### Search among crystals of space group Immm for a set density

There are 12 crystals of space group Immm. We need one with a density of 18.48 g/cm³ within 0.60 g/cm³. Each candidate is run separately with PBEsol in the unnamed code. The table lists the known mean atomic mass of each candidate.

| candidate | mean atomic mass (u) |
|---|---|
| Zn | 65 |
| Br | 80 |
| CsAuF4 | 68 |
| K | 39 |
| Pt2Mo | 162 |
| Mg2BiAs2 | 81 |
| Sr2BiSb2 | 126 |
| Mg | 24 |
| Ba2BiSb2 | 145 |
| CrB4 | 19 |
| RbCl | 60 |
| VPt2 | 147 |

For crystals of space group Immm, earlier results show a trend: those with a higher mean atomic mass mostly have a higher density. The search uses this. Sr2BiSb2 is calculated first and gives 6.43 g/cm³. Too low. Next is a crystal with a higher mean atomic mass: Pt2Mo, at 162 u. It gives 18.09 g/cm³. The target was 18.48 g/cm³. This crystal meets it, so the search stops.